Task: tune the thickness of a film with (110) faces until AlSb (zinc blende) has an ionisation energy of 4.813 eV, within 0.002 eV. All runs are PBE in VASP 6.6.1. The available settings are limited to 6.6, 11, 15.4 and 19.8 Å, and the answer must be sought among these.

Starting point 19.8 Å, result 4.809 eV.

Since the first run already used an extreme setting and its value was too low, the search can only move one way. 15.4 Å is next and gives 4.814 eV.

This falls within the tolerance of the target, and the search ends after two runs.